A crystal with a bulk modulus of 52.62 GPa (tolerance 2.00 GPa) is sought among 13 crystals that contain calcium. Each candidate is calculated in turn, using PBEsol in VASP 6.6.1. Earlier calculations give the mean nearest-neighbour distance of all candidates. They are collected in the following table.

```
candidate	structure	mean nearest-neighbour distance (Å)
Ca2TiSnO6	R3	2.039
CaSnPbCl6	P312	2.767
CaCdC2O6	R-3	1.500
Ca2Nb2O7	C2/m	1.935
Ca3La3CdPb	R-3m	3.477
Ca4TeS3	Pm-3m	2.917
CaLi4Se2I2	P4/mmm	2.637
CaMg2Hg3O6	C2/m	2.037
Ca2Pb	antifluorite	3.260
CaMg2Bi2	P-3m1	2.986
CaAuAs	P6_3mc	2.735
CaCl2	Pbcn	2.713
CaPbTe2	P4/mmm	3.190
```

Previous results show that, for crystals that contain calcium, the mean nearest-neighbour distances and bulk moduli mostly move in opposite directions: a larger mean nearest-neighbour distance goes with a lower bulk modulus. The choice was made accordingly.

Starting with CaCdC2O6, a bulk modulus of 90.91 GPa is obtained. To bring the value down, Ca2TiSnO6 is calculated (mean nearest-neighbour distance 2.039 Å, larger): 138.59 GPa. Contrary to expectation, Ca2TiSnO6 lies further from the target. So the mean nearest-neighbour distance alone does not decide the outcome, and the search goes on. Since the result is too high, Ca3La3CdPb follows, its mean nearest-neighbour distance being larger at 3.477 Å. It gives 33.00 GPa. Linear estimate: mean nearest-neighbour distance about 3.210 Å. The closest remaining candidate is CaPbTe2, at 3.190 Å. Result: 42.56 GPa. By the linear estimate, the mean nearest-neighbour distance should be about 2.888 Å. Nearest among the remaining crystals: Ca4TeS3, 2.917 Å, giving 53.64 GPa. This crystal is the one sought, and the search ends here.